### Worked exercise: finding the biaxial strain in the (001) plane that gives YIr2 (cubic Laves) a chosen mean nearest-neighbour distance

Exercise: find the biaxial strain in the (001) plane for which the mean nearest-neighbour distance of YIr2 (cubic Laves) equals 2.819 Å to within 0.002 Å. We use r2SCAN, as implemented in the unnamed code. The allowed settings are -1.5, -1, -0.5 and 0 %, and no others.

A first calculation at −1.5 % yields 2.780 Å.
We have a value that is too low. It is known that stretching a crystal usually moves its atoms apart. That points the search toward −0.5 %. With −0.5 % we obtain 2.806 Å.
A straight line through the last two runs reaches the target at about 0.00 %. The nearest available setting is 0 %. It gives 2.819 Å.
The value matches the target within the tolerance. The search is complete after three runs.